Among 11 crystals that contain oxygen, we look for one with a Young's modulus of 173.1 GPa, within 6.0 GPa. Each candidate is calculated in turn, using MACE-MPA-0+D3(BJ) in MACE 0.3.16. From earlier calculations, the candidates have these values of formation energy:

| candidate | structure | formation energy (eV/atom) |
|---|---|---|
| GeSb2O5 | Cmc2_1 | -1.627 |
| Si2SnCO8 | C2 | -2.081 |
| LaSc2RuO6 | R3 | -2.898 |
| LaSc2GaO6 | R3 | -3.295 |
| Y2GaInO6 | P-6m2 | -2.861 |
| LaTaSn2O6 | C2/m | -2.517 |
| Li3NO4 | Pnma | -1.361 |
| BaBrClO6 | Cc | -1.049 |
| Sc4ZnCdO8 | F-43m | -3.072 |
| HfGeO4 | P2_12_12 | -2.752 |
| Ti2GeO6 | C2 | -2.678 |

Among crystals that contain oxygen, a higher formation energy has mostly gone together with a lower Young's modulus in earlier results, and we use this to choose.

We start with Li3NO4, whose Young's modulus comes out as 94.2 GPa. The result lies below the target. We therefore move to Si2SnCO8, with a lower formation energy of -2.081 eV/atom, and obtain 78.8 GPa. Contrary to the rule of thumb, Si2SnCO8 takes us further from the target. The formation energy is clearly not the only factor, and the search goes on. To bring the value up, we pick LaSc2GaO6, whose formation energy of -3.295 eV/atom is lower. This yields 175.0 GPa. So this crystal is the answer, matching 173.1 GPa closely enough.